Adjusting the minimum direct gap of MgSn3O4 (P4mm) by pressure

This section follows a search for the pressure at which the minimum direct gap of MgSn3O4 (P4mm) equals 1.84 eV within 0.01 eV, using PBE+D3(BJ) in Quantum ESPRESSO. The calculations can only be run at the following settings: 0, 2, 4 and 6 GPa.

The search begins at 4 GPa, where the value is 1.61 eV.

This value lies below the target. One run alone does not tell us in which direction to go, so we try 0 GPa next and obtain 1.87 eV.

Since the results at 0 GPa and 4 GPa bracket the target, we choose 2 GPa, which lies between them, and obtain 1.84 eV.

The value of 1.84 eV at 2 GPa lies within the tolerance, so the search is complete after three runs.